The aim is to find which of 15 films with (11-20) faces has an ionisation energy of 6.42 eV, within 0.10 eV, calculating one candidate at a time with r2SCAN in VASP 6.6.1. These results rest on structures relaxed earlier with LDA.

Earlier calculations already provide band gap for all candidates, summarised in this table.

```json
[
  {"candidate": "MgZnSe2(11-20)", "crystal structure": "R3m", "film": "4.0 Å", "band gap (eV)": 3.32},
  {"candidate": "SrAgAs(11-20)", "crystal structure": "P6_3/mmc", "film": "8.9 Å", "band gap (eV)": 0.56},
  {"candidate": "ZnCdPF(11-20)", "crystal structure": "P-6m2", "film": "8.1 Å", "band gap (eV)": 1.51},
  {"candidate": "LiNbO3(11-20)", "crystal structure": "R3c", "film": "10.1 Å", "band gap (eV)": 3.53},
  {"candidate": "NaSnP(11-20)", "crystal structure": "P6_3mc", "film": "7.7 Å", "band gap (eV)": 1.31},
  {"candidate": "Y2Ga5In3N10(11-20)", "crystal structure": "–", "film": "8 Å, Y at the surface", "band gap (eV)": 1.62},
  {"candidate": "Al2AsP(11-20)", "crystal structure": "P3m1", "film": "9.8 Å", "band gap (eV)": 2.04},
  {"candidate": "AlGa2Sb3(11-20)", "crystal structure": "P3m1", "film": "4.3 Å", "band gap (eV)": 1.38},
  {"candidate": "Ga2In2As3P(11-20)", "crystal structure": "R3m", "film": "8.2 Å", "band gap (eV)": 1.39},
  {"candidate": "AlGa4As3P2(11-20)", "crystal structure": "R3m", "film": "7.8 Å", "band gap (eV)": 1.31},
  {"candidate": "Hg2TeSe(11-20)", "crystal structure": "P3m1", "film": "8.8 Å", "band gap (eV)": 1.07},
  {"candidate": "GaInN2(11-20)", "crystal structure": "–", "film": "8 Å, In at the surface", "band gap (eV)": 1.12},
  {"candidate": "MgZn3CdS5(11-20)", "crystal structure": "R3m", "film": "7.7 Å", "band gap (eV)": 3.10},
  {"candidate": "Pb3TeSeS(11-20)", "crystal structure": "P3m1", "film": "8.6 Å", "band gap (eV)": 1.29},
  {"candidate": "Ba2PCl(11-20)", "crystal structure": "R-3m", "film": "11.4 Å", "band gap (eV)": 1.01}
]
```

Earlier results for films with (11-20) faces show that those with a larger band gap mostly have a higher ionisation energy. This guides the choice among the candidates.

Starting with GaInN2(11-20), the calculation gives 5.50 eV. Too low. Next is Al2AsP(11-20), whose band gap of 2.04 eV is larger, with a result of 5.85 eV. Since the result is too low, MgZn3CdS5(11-20) is chosen next for its larger band gap of 3.10 eV, and it gives 6.39 eV. Being within the tolerance, this crystal concludes the search.